# Finding a crystal with a chosen band gap among films with (110) faces that contain oxygen

Among 11 films with (110) faces that contain oxygen, one with a band gap of 3.47 eV (tolerance 0.20 eV) is sought. Each candidate is calculated separately, PBEsol in the unnamed code. Known mean nearest-neighbour distances of the candidates, from earlier calculations:

```
candidate	crystal structure	film	mean nearest-neighbour distance (Å)
AlWO4(110)	C2/m	14.5 Å	1.874
Y2Si2O7(110)	C2/m	10.7 Å	1.737
TaGaO4(110)	I4_1/amd	4.5 Å	1.920
Sr2HfSiO6(110)	Fm-3m	10.9 Å	1.963
In2Ge2O7(110)	C2/m	5.2 Å	1.827
ThGeO4(110)	I4_1/amd	12.8 Å	1.859
Ti4CO(110)	I4_1md	4.9 Å	2.024
YPO4(110)	I4_1/amd	9.7 Å	1.670
YTaO4(110)	C2/c	4.7 Å	1.933
MgVO3(110)	Cmcm	4.7 Å	1.734
WO2(110)	P4_2/mnm	14.0 Å	1.952
```

In earlier results for films with (110) faces that contain oxygen, mean nearest-neighbour distance and band gap mostly move in opposite directions: a larger mean nearest-neighbour distance goes with a smaller band gap. The next candidate is chosen on that basis.

1. Sr2HfSiO6(110) is calculated first and gives 1.43 eV.
2. Too low, so a crystal with a smaller mean nearest-neighbour distance is next: ThGeO4(110) (mean nearest-neighbour distance 1.859 Å). It gives 3.46 eV.

The result is close enough to 3.47 eV, and the search ends with this crystal.